# A screen of crystals that contain indium for a chosen mean nearest-neighbour distance

Among 16 crystals that contain indium, we look for a mean nearest-neighbour distance of 1.8165 Å. A deviation of up to 0.0400 Å is accepted. Candidates are calculated one by one with PET-MAD-S 1.6, using UPET 0.3.1. Each candidate has a known mean atomic mass, as follows:

| candidate | structure | mean atomic mass (u) |
|---|---|---|
| InAgSn | R3m | 113.80 |
| In3B5As8 | Pm | 62.37 |
| NaInO2 | P6_3/mmc | 42.45 |
| InAgAsCl | P3m1 | 83.27 |
| AlGa4InAs6 | P3m1 | 72.52 |
| Ga4InP5 | Cm | 54.86 |
| Ga2InN3 | R3 | 49.38 |
| AlGaIn2S4 | I-42m | 56.82 |
| Al2InF9 | P-3m1 | 28.31 |
| In3As2P | P3m1 | 87.55 |
| Sc3InO6 | Cm | 34.57 |
| AgInTe2 | I-42d | 119.47 |
| ZrHfIn3Au3 | Fmm2 | 150.64 |
| Ga2In3SbAsP3 | Pm | 77.35 |
| Y2In3N5 | Immm | 59.23 |
| InAg9SnBi | P3m1 | 117.78 |

In crystals that contain indium, mean atomic mass and mean nearest-neighbour distance mostly rise together: a higher mean atomic mass goes with a larger mean nearest-neighbour distance. Earlier results show this, and we use it here. For InAg9SnBi, the first candidate, the mean nearest-neighbour distance is 2.9615 Å. The result is above the target. Next: a crystal with a lower mean atomic mass, namely Sc3InO6 (34.57 u). Result: 2.0429 Å. Since the result is too high, we choose a crystal with a lower mean atomic mass. This is Al2InF9, at 28.31 u. Its result is 1.8243 Å. This is the crystal we wanted. It took three runs.